There are 9 crystals of space group R3m to choose from. The aim is a mean nearest-neighbour distance of 2.08 Å, within 0.03 Å. Candidates are calculated one after the other with rSCAN in VASP. Each candidate is listed with its mean atomic mass, which is known beforehand.

| candidate | mean atomic mass (u) |
|---|---|
| In2AsP | 83.88 |
| Al3InP4 | 39.96 |
| HfSiC2 | 57.65 |
| Ti4PdPt3SiSn3 | 105.61 |
| TiSiC2 | 24.99 |
| BiAs | 141.95 |
| ZrSiC2 | 35.83 |
| Al3Ga2As3P2 | 50.71 |
| SiSn2Pb | 118.18 |

The choice is guided by a trend. For crystals of space group R3m, those with a higher mean atomic mass mostly show a larger mean nearest-neighbour distance.

We begin with In2AsP. The result is 2.58 Å. This is too high. The next candidate should have a lower mean atomic mass. We take TiSiC2, with a mean atomic mass of 24.99 u. It gives 1.93 Å. A linear estimate from the last two results points to a mean atomic mass near 38.58 u. The closest candidate left is Al3InP4, with 39.96 u. Its value is 2.38 Å. The last two results define a straight line. It reaches the target at a mean atomic mass of about 29.98 u. Among those left, ZrSiC2 is closest, at 35.83 u, and gives 1.97 Å. The search ends here without a match. The results so far, together with the rule that guided the search, place the wanted crystal at a mean atomic mass between 35.83 u and 39.96 u. None of the untried candidates lies in that range. The closest result was that of ZrSiC2, at 1.97 Å.